**Finding a crystal with the right volume per atom among crystals of space group Amm2**

We have 10 crystals of space group Amm2, and we want the one whose volume per atom comes to 23.4 Å³, give or take 0.5 Å³. Each candidate gets its own PBEsol calculation in VASP. Here is the mean atomic mass of each candidate, known before the search starts.

```json
[
  {"candidate": "RbKCu2O4", "mean atomic mass (u)": 39},
  {"candidate": "Li4SiSnAs4", "mean atomic mass (u)": 47},
  {"candidate": "CsLuTi2O6", "mean atomic mass (u)": 50},
  {"candidate": "ZnCd3S4", "mean atomic mass (u)": 66},
  {"candidate": "BeSiCO", "mean atomic mass (u)": 16},
  {"candidate": "Ga3InP4", "mean atomic mass (u)": 56},
  {"candidate": "La2Ag3Pt3", "mean atomic mass (u)": 148},
  {"candidate": "SrTiSi2Sn2", "mean atomic mass (u)": 72},
  {"candidate": "ZrV2W3Si3", "mean atomic mass (u)": 92},
  {"candidate": "Zr3SiO8", "mean atomic mass (u)": 36}
]
```

To choose the next candidate, we lean on earlier results for crystals of space group Amm2, which show that those with a higher mean atomic mass mostly have a larger volume per atom.

1. The first candidate is RbKCu2O4, which gives 18.4 Å³.
2. As the result falls short of the target, ZnCd3S4, with a higher mean atomic mass of 66 u, is calculated next and gives 23.3 Å³.

So this crystal is the one we wanted, and we are done.